**Finding the biaxial strain in the (001) plane that gives TaWN2 (Pmm2) a chosen strain normal to the plane**

At which biaxial strain in the (001) plane does the strain normal to the plane of TaWN2 (Pmm2) come to −0.95 %, within 0.10 %? Calculations with MACE-MPA-0 in MACE give the answer. Keep in mind that runs exist for -1.5, -0.75, +0.75 and +1.5 % only.

A first calculation at −1.5 % yields 1.67 %. The value so far is too high. Since a crystal that is stretched in a plane usually gets thinner across it, the next run moves to +0.75 %, which gives −0.72 %. The last step went the right way but not far enough, so the next run is at +1.5 %, further on. It gives −1.37 %. No setting reaches the target. The neighbouring settings +0.75 % and +1.5 % give results on either side of −0.95 %, but neither is within the tolerance. The closer one is +0.75 %, with −0.72 %. A straight line between the two results reaches −0.95 % at about +1.02 %.